### Tuning the mean nearest-neighbour distance of InTe (I4/mcm) by adjusting the pressure

Our target is a mean nearest-neighbour distance of 2.974 Å for InTe (I4/mcm), within 0.004 Å, and the setting to vary is the pressure. Each run is a SevenNet-l3i5 calculation in SevenNet. The choice is limited, as the calculations can be carried out only at 0, 2, 4, 6 and 8 GPa.

A first calculation at 0 GPa comes out at 3.045 Å. Because pressure usually brings the atoms closer together, a value that is too high points towards 2 GPa. Running that setting yields 3.018 Å. A linear estimate from the last two runs points to roughly 5.3 GPa, so the next run is at 6 GPa, the nearest available, giving 2.975 Å. That is within the tolerance, so the search stops here.